The task is to find the shear strain between [100] and [010] at which the mean nearest-neighbour distance of Zr3HfSe8 (C2/m) reaches 2.688 Å, within 0.001 Å. We answer it with PBE calculations in VASP. Calculations are available only at 0, +1.8, +3.6 and +5.4 %, so the answer has to be chosen from among these settings.

A first calculation at 0 % yields 2.691 Å. We started at one end of the available settings, and the value there is too high. Only the settings on the opposite side can help, so the next run uses +3.6 % and yields 2.684 Å. A linear estimate based on the last two runs gives about +1.5 %. The nearest possible setting, +1.8 %, yields 2.688 Å. That is close enough to the target, and the search is complete after three runs.